## Finding the biaxial strain in the (0001) plane that gives GeSn2Te2Se (P3m1) the wanted density

The question here is at which biaxial strain in the (0001) plane the density of GeSn2Te2Se (P3m1) reaches 6.474 g/cm³, within 0.004 g/cm³. I answer it with calculations using LDA in CP2K 2026.2. For reference, the settings that can be run are -0.5, 0, +0.5 and +1 %. Values in between cannot be computed directly.

The run at +1 % comes out at 6.417 g/cm³. So far the result is too low. It is known that stretching a crystal usually lowers its density. That points to 0 % as the next setting, and it gives 6.474 g/cm³. The result is within the tolerance, so no further runs are needed. The search took two runs in total.